For Si (diamond), the thickness of a hydrogen-capped film with (111) faces is sought that gives an ionisation energy of 4.870 eV to within 0.009 eV. Each setting is evaluated with PBEsol in SIESTA. Because the runs were restricted to 6.3, 9.4, 12.6 and 15.7 Å, intermediate settings are not considered here.

The first run, at 9.4 Å, gives 4.771 eV. A second run at 15.7 Å serves to find the direction, as the first value is too low. This run yields 4.684 eV. The last step went the wrong way, so the next run is made on the other side, at 6.3 Å. The result is 4.868 eV. Since the target of 4.870 eV is met within the tolerance, the search stops here.